Determination of the biaxial strain in the (111) plane that gives ZnO (zinc blende) a prescribed minimum direct gap

The minimum direct gap of ZnO (zinc blende) depends on the biaxial strain in the (111) plane. The setting at which it reaches 2.18 eV, within 0.02 eV, is located here by calculations with HSE06 in Quantum ESPRESSO 7.5. These calculations start from structures that had been relaxed with PBEsol. Calculations can be performed only at the following settings: -1.5, 0, +1.5 and +3 %.

The search begins at -1.5 %, where the value obtained is 2.24 eV. The first run used a setting at one end of the available range, and its result was too high. Only settings on one side therefore remain, and the next run uses +1.5 %, which gives 2.15 eV. According to a straight line through the last two points, the target lies at about +0.5 %. Of the available settings, 0 % is nearest. It yields 2.23 eV. Between the adjacent settings 0 % and +1.5 % the result passes the target of 2.18 eV, yet neither falls within the tolerance. Interpolating linearly gives about +0.9 % as the point where the target would be reached. Of the two, +1.5 % comes closest, at 2.15 eV.